Ga2CdTe4 (I-4): vary biaxial strain in the (001) plane until the volume per atom is 32.33 Å³ (tolerance 0.05 Å³). Calculated with PBEsol using the unnamed plane-wave code. Runs are available only at 0, +1.2, +2.4 and +3.6 %.

Initial setting 0 %, result 31.38 Å³. Value so far is too low. Since stretching a crystal usually gives it more volume, the next setting is +1.2 %, which gives 31.71 Å³. A line through the last two results gives about +3.5 %. Nearest setting is +3.6 %, result 32.30 Å³. At +3.6 %: 32.30 Å³. Meets 32.33 Å³. Search closed after three runs.

All runs described above, in the order they were made:

```
strain (%)  volume per atom (Å³)
0                          31.38
1.2                        31.71
3.6                        32.30
```